Which of 13 crystals of space group P6_3/mmc has a volume per atom of 14.682 Å³, within 0.500 Å³? The volume per atom is calculated for one candidate at a time with PBEsol+D3(BJ) in GPAW 26.7.0. As a guide, the known values of the mean atomic mass are listed below for each candidate.

| candidate | mean atomic mass (u) |
|---|---|
| LiO | 11 |
| AlAuO2 | 64 |
| GaS | 51 |
| GaCuO2 | 41 |
| GaSe | 74 |
| AlCuO2 | 31 |
| Li2S | 15 |
| Li3N | 9 |
| NaLiS2 | 24 |
| AlAgO2 | 42 |
| GeC | 42 |
| Al | 27 |
| MgS2 | 29 |

The choice of the next candidate follows a tendency seen in earlier results for crystals of space group P6_3/mmc, where a higher mean atomic mass mostly goes with a larger volume per atom.

The first candidate is GaS, with a volume per atom of 20.621 Å³. Because this is too high, the search moves to Al, a crystal with a lower mean atomic mass of 27 u. Its result is 15.669 Å³. A straight line through the last two results puts the target at a mean atomic mass of about 22 u. Of the crystals left, NaLiS2 comes nearest, with 24 u, and gives 18.086 Å³. Contrary to the rule of thumb, NaLiS2 takes the result further from the target. The mean atomic mass evidently does not decide alone, and we continue. Since the result is too high, the next candidate should have a lower mean atomic mass. We choose LiO, with 11 u, and obtain 7.946 Å³. From the last two results, a linear estimate suggests a mean atomic mass of about 20 u. We therefore calculate Li2S, whose mean atomic mass of 15 u is the closest left, and obtain 14.750 Å³. This value agrees with the target of 14.682 Å³ within the tolerance, so this crystal is the one looked for.